For ZnS (zinc blende), the lattice parameter a depends on the share of Zn replaced by Ag. Using LDA in GPAW 26.7.0, we search for the share of Zn replaced by Ag that gives 5.32 Å, within 0.01 Å. Consider only 0, 6.25, 12.5 and 25 %, since runs at any other setting are not possible here.

At 0 %, the calculation yields 5.28 Å. At the outermost setting the value is too low. The remaining candidates all lie on one side, and the next is 6.25 %. This run gives 5.30 Å. A straight line through the last two runs reaches the target at about 12.5 %. The nearest available setting is 12.5 %, which gives 5.32 Å. This meets the target of 5.32 Å within the tolerance. The search ends after three runs.